## Finding the pressure that gives BaCaZr2O6 (P4/mmm) a target mean nearest-neighbour distance

I searched for the pressure at which the mean nearest-neighbour distance of BaCaZr2O6 (P4/mmm) comes to 2.192 Å, with a tolerance of 0.002 Å, running PET-MAD-S 1.6 in UPET. For this I'm restricted to runs at 0, 2.5, 5 and 10 GPa.

At 0 GPa the first calculation gives 2.233 Å. The current value is too high. I went to 5 GPa because pressure usually brings the atoms closer together, and that run returned 2.212 Å. From a linear estimate on the last two runs, the target should be at about 9.8 GPa. I went with 10 GPa, the nearest option, and it gives 2.193 Å. This is close enough to 2.192 Å, so no further runs were needed.

For reference, this is the full list of runs, in the order they were done.

```
pressure (GPa)	mean nearest-neighbour distance (Å)
0	2.233
5	2.212
10	2.193
```